This page records a search among 13 crystals with the wurtzite structure for a minimum optical phonon frequency of 456 cm⁻¹, with a tolerance of 6 cm⁻¹. Each candidate is calculated in turn with PET-OMat-S in UPET 0.3.1.

Earlier calculations provide the bulk modulus for every candidate, shown here.

```
candidate	bulk modulus (GPa)
SiSn	52.69
ZnSe	55.79
CuCl	50.60
GaN	171.36
ZnTe	40.70
SnC	120.09
ZnO	123.67
CdS	53.03
MgO	110.81
CdSe	45.16
ZnS	73.14
InP	57.52
BN	360.15
```

For crystals with the wurtzite structure, previous results suggest that the minimum optical phonon frequency is usually higher when the bulk modulus is higher. This steers the search. Starting with ZnSe, the result is 53 cm⁻¹. Since the value is too low, a crystal with a higher bulk modulus comes next. That is BN, at 360.15 GPa, and it yields 456 cm⁻¹. That matches the target of 456 cm⁻¹, and the search stops after two runs.